Finding a target mean nearest-neighbour distance for ZrSnS4 (single layer) by varying the share of S replaced by Se

Using PET-MAD-S 1.6 in UPET 0.3.1, we calculate the mean nearest-neighbour distance of ZrSnS4 (single layer) at several settings of the share of S replaced by Se, looking for the one that gives 2.647 Å within 0.006 Å. Runs are available at 0, 12.5, 62.5, 75 and 100 % and at no other settings.

Our starting point is 12.5 %, which gives 2.577 Å. The value is below the target, but a single run does not show the direction. A second run at 0 % gives 2.572 Å. Wrong way. The next run goes to the other side, at 62.5 %, and yields 2.621 Å. The straight line through our last two points crosses the target near 96 %. Running at 100 %, the closest setting, gives 2.701 Å. From a linear estimate through the last two runs we get about 75 %, so we run at the nearest available setting, 75 %. It gives 2.646 Å. This result is close enough to the target, so the search stops after five runs.